## Tuning the film height of Sn2Pb2I7Br (single layer) by biaxial strain in its plane

Calculations with PET-OMat-S, performed in UPET, are used to determine the biaxial strain in its plane at which Sn2Pb2I7Br (single layer) attains a film height of 3.673 Å, within 0.010 Å. No settings other than 0, +1, +2 and +4 % are accessible to calculation.

A first calculation at 0 % gives a value of 3.768 Å.

At the limit of the range the value obtained was higher than required. The search therefore moves inward to +1 %, for which the calculation gives 3.718 Å.

Drawing a straight line through the two latest results gives about +1.9 % for the target. The run is made at +2 %, the nearest available setting, and yields 3.667 Å.

This result lies within the tolerance, and the search ended.